A crystal with a chosen maximum zone-centre phonon frequency without LO shift from among crystals that contain sulfur

The question here is which of 14 crystals that contain sulfur has a maximum zone-centre phonon frequency without LO shift of 221.36 cm⁻¹, within 20.00 cm⁻¹. The maximum zone-centre phonon frequency without LO shift is calculated with PET-OMat-S in UPET 0.3.1, for one candidate at a time.

The mean atomic mass is already known for every candidate and is listed in the table below.

| candidate | mean atomic mass (u) |
|---|---|
| MgPb2Se2S (P3m1) | 105 |
| MgSn3S4 (Pm-3m) | 64 |
| Mg4Te2SeS (P3m1) | 58 |
| Mg5Hg3Se4S4 (R3m) | 73 |
| LiAlS2 (P6_3/mmc) | 25 |
| LaMgNi2S6 (Fm-3m) | 47 |
| GeSb2Te2S2 (Cm) | 91 |
| Li2TaNbS6 (R3) | 48 |
| Hg5TeSe2S2 (R3m) | 135 |
| BeCdSeS (Cm) | 58 |
| Cu2GeTeS2 (Imm2) | 65 |
| Hg4TeSe2S (P4/mmm) | 140 |
| NaLiS2 (P6_3/mmc) | 24 |
| MgHg2S3 (Imm2) | 87 |

Earlier results for crystals that contain sulfur show that those with a higher mean atomic mass mostly have a lower maximum zone-centre phonon frequency without LO shift. This guides the choice among the candidates. The search starts with BeCdSeS, and the result is 582.76 cm⁻¹. Since the result exceeds the target, we turn to a higher mean atomic mass and take Hg4TeSe2S, with 140 u, which gives 190.79 cm⁻¹. Taking the last two results as lying on a straight line, one expects the target near a mean atomic mass of 134 u. We therefore calculate Hg5TeSe2S2, whose mean atomic mass of 135 u is the closest left, and obtain 238.75 cm⁻¹. With this value inside the tolerance, the crystal in question has been found.